# Searching crystals of space group Amm2 for a chosen band gap

The goal is a crystal with a band gap of 1.109 eV, within 0.040 eV, from a pool of 8 crystals of space group Amm2. Calculations with r2SCAN+rVV10, run in the unnamed code, check the candidates one by one. The structures themselves come from an earlier relaxation with PBE.

The mean atomic masses of all candidates are known from the start:

```
candidate    mean atomic mass (u)
TiCo2WO8                     39.8
HfCo2WO8                     50.7
Co9Ag                        63.8
Ni3PtSi2Ge2                  71.6
Fe3CoNiPd                    65.3
ZrCo2WO8                     43.4
Be3CoO4                      18.7
Pd3PtSi2Ge2                  89.5
```

Among crystals of space group Amm2, a higher mean atomic mass has mostly gone with a smaller band gap in earlier results, and the search uses this to pick candidates.

The search starts with Fe3CoNiPd, whose band gap turns out to be 0.000 eV.

That is too low, so the next candidate should have a lower mean atomic mass: Be3CoO4, at 18.7 u. It gives 1.088 eV.

The value lies within the tolerance, which makes this crystal the answer to the search.